The task is to find the thickness of a film with (10-10) faces that brings the ionisation energy of InSb (wurtzite) to 4.73 eV, within 0.01 eV. Each run uses r2SCAN in VASP. The calculations use crystal structures relaxed beforehand with another method, PBEsol. Runs are possible at 4, 8, 12 and 15.9 Å only.

The initial setting is 15.9 Å, and the result is 4.70 eV. The opening run takes the outermost setting and falls short of the target. No setting lies further out, so the next candidate is 12 Å. It gives 4.73 eV. The value falls within the tolerance of the target, which ends the search.